# Pressure as a control on the minimum direct gap of K2Te (antifluorite)

We ask at which pressure the minimum direct gap of K2Te (antifluorite) reaches 3.760 eV, within 0.030 eV, and answer this with G0W0@PBE calculations in VASP. Structural relaxation had been carried out beforehand with PBEsol, and these structures were used without change. Calculations are available only at the following settings: 0, 1.5, 3 and 4.5 GPa.

The first run, at 1.5 GPa, gives 4.035 eV. Being above the target, this result calls for a second run to fix the direction. At 4.5 GPa, the value is 4.403 eV. Fitting a straight line to the last two results gives an estimate of about -0.7 GPa. The nearest available choice is 0 GPa, where the calculation returns 3.773 eV. With the result now inside the tolerance, the search ends. It required three runs in all.

The table below lists every run described above, in the order in which it was carried out.

| pressure (GPa) | minimum direct gap (eV) |
|---|---|
| 1.5 | 4.035 |
| 4.5 | 4.403 |
| 0 | 3.773 |